Search over strain along [1-100] under uniaxial stress for a wanted band gap in Mo2SeS3 (P3m1)

Which strain along [1-100] under uniaxial stress brings the band gap of Mo2SeS3 (P3m1) to 0.702 eV within 0.004 eV? PBE runs in GPAW decide it. The input structures are PBE+D3(BJ) relaxed structures. Runs are possible only at -3, -1.5, 0, +1.5 and +3 %.

Start at -3 %, giving 0.716 eV. Value too high at the extreme setting of the first run. That leaves settings on one side only. Next: -1.5 %, giving 0.699 eV. That meets the target of 0.702 eV within tolerance after two runs. Search complete.